The question is at which pressure the density of CaAlSiH (P3m1) reaches 2.36 g/cm³, within 0.01 g/cm³. We answer it with r2SCAN calculations in the unnamed code. For this question, the choice is limited to -2, -1, 0, 0.3, 0.7, 1.5, 3, 5, 7.5 and 10 GPa, since those are the only settings at which runs are possible.

We start at 7.5 GPa. This gives 2.59 g/cm³. The current value is too high, and pressure raises the density. This points to 1.5 GPa as the next setting. The run gives 2.35 g/cm³. That meets the target within the tolerance, which ends the search after two runs. An interpolation between the runs places an exact 2.36 g/cm³ at about 1.750 GPa.